**Which of the crystals that contain germanium has the wanted minimum direct gap**

Here the candidates are 10 crystals that contain germanium, and the target is a minimum direct gap of 0.5 eV within 0.1 eV. We compute it with WC in Elk for one crystal at a time. Keep in mind that the geometries come from an r2SCAN relaxation carried out beforehand.

As a guide we use the mean atomic mass, known for all candidates and listed below.

| candidate | structure | mean atomic mass (u) |
|---|---|---|
| Si2GeC | I-42d | 35.20 |
| MgGeO2 | R-3m | 32.23 |
| Ru4Si3Ge | R3 | 70.15 |
| GeTe | P6_3/mmc | 100.11 |
| GeC | zinc blende | 42.32 |
| TiGeO3 | cubic perovskite | 33.70 |
| Ca2Ge | antifluorite | 50.93 |
| MgGeN2 | R-3m | 31.24 |
| GeO2 | rutile | 34.88 |
| ZnGeN2 | R-3m | 41.51 |

For crystals that contain germanium, earlier results suggest a simple rule: a higher mean atomic mass usually means a smaller minimum direct gap. We let this rule steer the search.

Starting with GeO2, we find a minimum direct gap of 1.7 eV. That is too high, so the next candidate has a higher mean atomic mass: Ca2Ge, with 50.93 u. It gives 0.5 eV. That makes it the crystal we set out to find.